# Screening crystals of three elements for a chosen minimum direct gap

Among 8 crystals of three elements, we are looking for one with a minimum direct gap of 1.131 eV, within 0.090 eV. We compute the minimum direct gap for one crystal after another, using PBE+D3(BJ) in Quantum ESPRESSO. Each candidate's formation energy is already known from earlier calculations, and the table collects them:

| candidate | formation energy (eV/atom) |
|---|---|
| CuBiCl4 (C2/m) | -0.790 |
| AlB7P8 (Imm2) | 0.183 |
| Bi3AsSe6 (Cm) | -0.312 |
| Si2CO2 (I-4m2) | -1.577 |
| B6PN5 (Amm2) | -0.795 |
| B2PN (P-6m2) | 0.177 |
| Mg2Br3Cl (P2/m) | -1.806 |
| Cs2HgTe (Heusler) | -0.777 |

Earlier results for crystals of three elements show that those with a higher formation energy mostly have a smaller minimum direct gap, and we use this to guide the choice.

Starting with Bi3AsSe6, the minimum direct gap is 0.264 eV. As the result falls short of the target, CuBiCl4, with a lower formation energy of -0.790 eV/atom, is calculated next and gives 0.672 eV. With the value below the target, B6PN5 is tried next for its lower formation energy of -0.795 eV/atom. The result is 0.982 eV. This is below the target. The next crystal is Si2CO2, whose formation energy of -1.577 eV/atom is lower. It gives 2.768 eV. After four runs, the picture is this. Based on our results and the rule behind the search, the wanted crystal should have a formation energy between -1.577 eV/atom and -0.795 eV/atom. When we check the untried candidates, not one of them has a formation energy in that interval. So we close the search without finding it. For reference, the closest value we saw was B6PN5's, 0.982 eV.